### Determination of the biaxial strain in the (001) plane at which TaC (rock salt) attains a target product of resistivity and mean free path

The aim is to find the biaxial strain in the (001) plane at which the product of resistivity and mean free path of TaC (rock salt) equals 7.014 ×10⁻¹⁶ Ω m² to within 0.008 ×10⁻¹⁶ Ω m². Calculations were performed with PBEsol in GPAW. The computed settings are restricted to -0.5, 0, +0.5 and +1 %.

At 0 %, the first calculation yields 6.952 ×10⁻¹⁶ Ω m². Too low. With only one run, the direction is unknown, so +0.5 % was tried next. The result is 6.967 ×10⁻¹⁶ Ω m². Moving on in the same direction to +1 % gives 7.013 ×10⁻¹⁶ Ω m². The deviation from the target of 7.014 ×10⁻¹⁶ Ω m² is within the tolerance, and the search ends after three runs.